Our target is a volume per atom of 13.240 Å³ for TaNi2 (I4/mmm), within 0.009 Å³. We vary the biaxial strain in the (100) plane and calculate each setting with PBE in SIESTA. We treat the settings as a discrete list: 0, +0.75, +1.5 and +2.25 %. A run at any value outside this list is not possible.

We begin at 0 %, which gives 13.133 Å³.

So far the result is too low. We know that stretching a crystal usually gives it more volume. This points us to +0.75 %, and the run there gives 13.203 Å³.

The last step goes the right way but not far enough, so we move on to +1.5 %. It gives 13.245 Å³.

With this value inside the tolerance, the search is complete after three runs.

Exactly 13.240 Å³ corresponds, by interpolation between the runs, to about +1.411 %.

The table below lists every run described above, in the order in which we made them.

```
strain (%)  volume per atom (Å³)
0                         13.133
0.75                      13.203
1.5                       13.245
```